Looking for the biaxial strain in the (110) plane that gives WSi2 (I4/mmm) a density of 9.92 g/cm³ (within 0.01 g/cm³). Using LDA in GPAW 26.7.0. Settings are limited to -0.5, 0, +0.5 and +1 %. Other values cannot be run.

First calculation at +0.5 % gives 10.00 g/cm³.

The result is too high. From physics, stretching a crystal usually lowers its density. So the search goes to +1 %. It gives 9.92 g/cm³.

This meets the target of 9.92 g/cm³. Done after two runs.